The aim is to find the strain along [110] under uniaxial stress at which the density of AlNi (CsCl type) equals 5.908 g/cm³ to within 0.005 g/cm³. Calculations were performed with PBE in VASP 6.6.1. Calculations are available only at -2, -1, 0, +1 and +2 %.

The initial calculation at 0 % yields 5.882 g/cm³.

The value obtained so far is too low, and stretching a crystal usually lowers its density. The search therefore moved to −1 %, where the result is 5.909 g/cm³.

−1 % yields 5.909 g/cm³ and thus satisfies the target of 5.908 g/cm³. The search comprised two runs.

An interpolation between the runs gives about −0.96 % as the setting for exactly 5.908 g/cm³.